We want to find the share of S replaced by Te that brings the mean nearest-neighbour distance of PdSeS (Pca2_1) to 2.531 Å, give or take 0.020 Å, using PBEsol in VASP. Runs can be done at 0, 25, 50, 75 and 100 %, but not at any setting in between or beyond.

Our starting point is 0 %, which gives 2.277 Å.

Starting at one end of the range gave a value below what we want. From here the search can only go one way, so we try 50 %. The result is 2.368 Å.

The direction was right, but the step fell short. Continuing to 75 % gives 2.535 Å.

That is close enough to the target of 2.531 Å, so the search ends after three runs.

Interpolation between the runs places exactly 2.531 Å at about 74.4 %.